An ionisation energy of 4.763 eV, within 0.080 eV, is looked for among 14 films that contain selenium. Candidates are calculated singly with WC in SIESTA 5.4.2.

For reference, mean nearest-neighbour distance is listed below for all candidates, taken from calculations made earlier.

```
candidate          crystal structure                     film  mean nearest-neighbour distance (Å)
ZnCu2GeSe2S2(110)             Pmn2_1                   10.0 Å                               2.2878
CdSe(10-10)                        –  11 Å, Se at the surface                               2.6014
Ba2PbSe3(001)                      –   9 Å, Ba at the surface                               3.0853
ZnCdTeSe(11-20)                  R3m                    6.6 Å                               2.5264
La3B3Se2O7(010)                    –   8 Å, Se at the surface                               1.6608
Cd3Se2S(10-10)                     –   11 Å, S at the surface                               2.5424
Mg2PbSe3(001)                      –   9 Å, Mg at the surface                               2.8634
SnPbSeS(11-20)                   R3m                   12.6 Å                               2.7301
Sr2PbSe3(001)                      –   9 Å, Sr at the surface                               3.0433
HfTiSeO3(001)                      –   7 Å, Se at the surface                               2.0375
Ga2Se3(10-11)                   R-3c                    8.0 Å                               2.5008
TlCuSe2(110)                   I-42d                    4.1 Å                               2.4323
GaCuSe2(110)                   I-42d                    9.9 Å                               2.3961
Sn2Sb2Se5(010)                    Cm                    5.9 Å                               2.6742
```

The candidates were chosen with the help of a trend seen in earlier results for films that contain selenium: where the mean nearest-neighbour distance is larger, the ionisation energy is mostly lower.

La3B3Se2O7(010) is calculated first, and its ionisation energy comes out as 4.958 eV. Since the value is too high, a larger mean nearest-neighbour distance is looked for. HfTiSeO3(001) (2.0375 Å) is chosen and gives 5.973 eV. For HfTiSeO3(001), the value moved away from the target, contrary to the rule of thumb. The mean nearest-neighbour distance is therefore not the only factor, and the search goes on. With the result above the target, SnPbSeS(11-20) is calculated next, as its mean nearest-neighbour distance of 2.7301 Å is larger. This yields 4.591 eV. Fitting a straight line to the last two results gives a mean nearest-neighbour distance of about 2.6439 Å. So Sn2Sb2Se5(010) is next, at 2.6742 Å. Its result is 4.721 eV. This crystal matches the target of 4.763 eV within the tolerance and is taken as the result of the search.